Calculations with MACE at the MACE-MPA-0 level are used to find the share of Ag replaced by Pd at which Ag5Hg4 (I4/mmm) has a volume per atom of 19.853 Å³ ± 0.090 Å³. Calculations are available only at 0, 20, 60, 80 and 100 %.

A first calculation at 100 % gives 18.144 Å³. After the first run, at a boundary setting, the value fell short of the target. The search continues on the one remaining side with 80 %, which yields 18.402 Å³. Continuing in the same direction, the run at 60 % gives 18.744 Å³. The change was in the right direction but short of the target. At 0 %, the result is 20.097 Å³. A linear estimate based on the last two runs gives 11 %. The closest available setting is 20 %. It yields 19.650 Å³. No setting reaches the target. 0 % and 20 % are neighbouring settings whose results bracket 19.853 Å³, but neither lies within the tolerance. The closest is 20 %, with 19.650 Å³. Linear interpolation between the two results reaches 19.853 Å³ at about 11 %.